The minimum direct gap of AlAs (wurtzite) as a function of thickness of a film with (10-10) faces: search for the target value

The thickness of a film with (10-10) faces at which the minimum direct gap of AlAs (wurtzite) reaches 2.44 eV within 0.04 eV is sought. It is determined by LDA calculations with VASP 6.6.1. Results can be obtained at 3.4, 6.9, 10.3 and 13.8 Å and at no intermediate or additional settings.

At 13.8 Å, a value of 1.57 eV is obtained.

The opening run at the outermost setting gave too low a value. The search was accordingly continued on the only side left, with 6.9 Å, for which 1.69 eV was obtained.

The last step went the right way but not far enough, so 3.4 Å is tried next. It gives 2.41 eV.

The target is met at 3.4 Å with 2.41 eV. In all, three runs were made.